The question is which of 16 films with (001) faces that contain zirconium has a density of states near the Fermi level of 1.84 states/eV per atom, within 0.06 states/eV per atom. We calculate the density of states near the Fermi level one candidate at a time, with PBEsol in VASP 6.6.1. The following table lists the mean nearest-neighbour distance for each candidate, taken from earlier calculations.

| candidate | crystal structure | film | mean nearest-neighbour distance (Å) |
|---|---|---|---|
| ZrHf2C3(001) | Immm | 19.6 Å | 2.267 |
| Zr2HfN3(001) | Immm | 4.8 Å | 2.198 |
| Zr2PtSi(001) | – | 8 Å, Si at the surface | 2.688 |
| Zr(001) | fcc | 6.7 Å | 3.058 |
| ZrSb(001) | – | 8 Å, Sb at the surface | 2.886 |
| ZrHfN2(001) | I4_1/amd | 9.0 Å | 2.192 |
| GdZr2P3(001) | – | 8 Å, Zr at the surface | 2.643 |
| Zr2Hf3C5(001) | – | 12 Å, Zr at the surface | 2.271 |
| ZrSi(001) | Pnma | 5.3 Å | 2.554 |
| Zr2N(001) | rutile | 6.6 Å | 2.134 |
| Zr2Ag(001) | I4/mmm | 17.9 Å | 2.967 |
| Zr3CN2(001) | I4/mmm | 6.9 Å | 2.245 |
| Zr2Ti3Si10(001) | – | 11 Å, Zr at the surface | 2.543 |
| ZrAg(001) | P4/nmm | 19.6 Å | 2.867 |
| ZrNb(001) | P2_1/m | 5.7 Å | 2.730 |
| ZrVC2(001) | – | 9 Å, V at the surface | 2.060 |

We are guided by earlier results for films with (001) faces that contain zirconium, in which those with a larger mean nearest-neighbour distance mostly show a higher density of states near the Fermi level.

For ZrSi(001), the first candidate, the density of states near the Fermi level is 1.02 states/eV per atom. We are below the target, so we move to a larger mean nearest-neighbour distance and take Zr2Ag(001) (2.967 Å). The result is 1.06 states/eV per atom. Too low. The next candidate, Zr(001), has a larger mean nearest-neighbour distance of 3.058 Å and gives 1.80 states/eV per atom. With this crystal the target of 1.84 states/eV per atom is met, and the search ends after three runs.